**Finding the pressure that gives H2C7S6 (P-1) a chosen minimum direct gap**

Which pressure gives H2C7S6 (P-1) a minimum direct gap of 1.565 eV? We accept any result within 0.030 eV. To find out, we run HSE06+D3(BJ) calculations in VASP 6.6.1. Keep in mind how the structures were prepared. They were relaxed earlier with r2SCAN+D3(BJ). Keep in mind that only a few settings are available. They are 0, 2, 4 and 6 GPa.

Our starting point is 0 GPa. There the calculation gives 2.024 eV.

The first run sat at one end of the range of settings, and its result came out too high. That leaves settings on one side only. The next run, at 2 GPa, gives 1.739 eV.

From the last two runs, a linear estimate gives about 3.2 GPa. The nearest available setting is 4 GPa. It yields 1.582 eV.

This result is within the tolerance. No more runs are needed.